## Which pressure gives GaAs (zinc blende) the elastic constant C11 we want?

Using PBEsol in Quantum ESPRESSO 7.5, I look for the pressure at which the elastic constant C11 of GaAs (zinc blende) equals 123 GPa, within 1 GPa. I can only run the calculations at 0, 1.5, 3 and 6 GPa, so the answer must be picked from these settings.

Starting at 0 GPa, I obtain 110 GPa. Too low on the first run, at a setting that cannot be pushed further: so the remaining candidates all lie on one side. The next run uses 1.5 GPa and gives 117 GPa. The linear estimate from the last two runs is about 2.8 GPa. I use 3 GPa, the nearest available setting, which gives 123 GPa. That is close enough to 123 GPa, and the search ends.